This search looks for the thickness of a film with (110) faces that gives FeNi2 (I4/mmm) a net spin moment per atom of 1.385 μB, within 0.006 μB. All runs use PBE in FLEUR MaX-R8.1. The choice is limited to 3.6, 5.3, 7.1 and 8.9 Å. Runs at other settings are not possible.

At 8.9 Å, the first calculation gives 1.359 μB. An extreme setting was used for the first run. The value it gave was too low. The search can only move one way from there. 7.1 Å came next. It gave 1.383 μB. This is close enough. The search is complete after two runs.